Question: at which pressure does the birefringence of MgCl2 (R-3m) reach -0.046, within 0.002? Answered by calculations with PBE+D3(BJ) in VASP. Available settings for the runs: 0, 1, 2 and 4 GPa. No other values can be run.

Starting at 0 GPa, the result is -0.075. The starting setting was the end of the available range, and its value was too low. The search can move in one direction only. Next: 1 GPa, giving -0.059. A straight line through the last two runs reaches the target at about 1.8 GPa. Nearest available setting 2 GPa: -0.047. That meets the target -0.046 within tolerance. Search stopped after three runs.